I sought, among 12 crystals of three elements, a crystal with a formation energy of -0.528 eV/atom within 0.060 eV/atom. The formation energy was computed with PBEsol+SOC in the unnamed code, one candidate at a time.

I list here the mean atomic mass of the candidates, a quantity already available for all of them.

```
candidate              mean atomic mass (u)
AgGaS2 (I-42d)                           60
MgSnSe3 (R-3)                            76
LiH2N (I-4)                               6
CuSbSe2 (R-3m)                           86
Zr3CN2 (P-3m1)                           52
CuSbS2 (R-3m)                            62
GaAuTe2 (I-42d)                         130
Ti3CN2 (P-3m1)                           31
MgHfSe3 (R-3)                            88
InAuTe2 (I-42d)                         142
GaAuS2 (I-42d)                           83
MgHgBi (half-Heusler)                   145
```

Earlier results for crystals of three elements show that those with a higher mean atomic mass mostly have a higher formation energy. I use this to guide the choice of the next candidate.

1. The first candidate is CuSbS2, with a formation energy of -0.153 eV/atom.
2. This is too high, so I turned to a crystal with a lower mean atomic mass: Ti3CN2, whose mean atomic mass is 31 u. It gives -1.613 eV/atom.
3. A linear estimate from the last two results places the target near a mean atomic mass of 54 u. The closest remaining candidate is Zr3CN2 (52 u), which gives -1.627 eV/atom.
4. Contrary to expectation, Zr3CN2 moves the result away from the target. The mean atomic mass is thus only a partial guide, but I keep to the search. Since the value falls short of the target, the next candidate should have a higher mean atomic mass. I chose AgGaS2 (60 u) and obtained -0.530 eV/atom.

This crystal is the one sought, and four runs were enough to find it.